### Which biaxial strain in the (0001) plane gives KSrCO3F (P-6m2) the density I want

This page records a search for the biaxial strain in the (0001) plane that brings the density of KSrCO3F (P-6m2) to 3.051 g/cm³ (tolerance 0.008 g/cm³), using AM05 in Quantum ESPRESSO. Runs are possible at -3, -2, -1 and 0 % and at no other settings.

First run: 0 %, result 3.004 g/cm³.
The result so far is too low. Since stretching a crystal usually lowers its density, I moved to −2 %, which gives 3.103 g/cm³.
A straight line through the last two runs reaches the target at about −0.9 %. The nearest setting available is −1 %, which gives 3.053 g/cm³.
The target of 3.051 g/cm³ is met within the tolerance, and the search stops.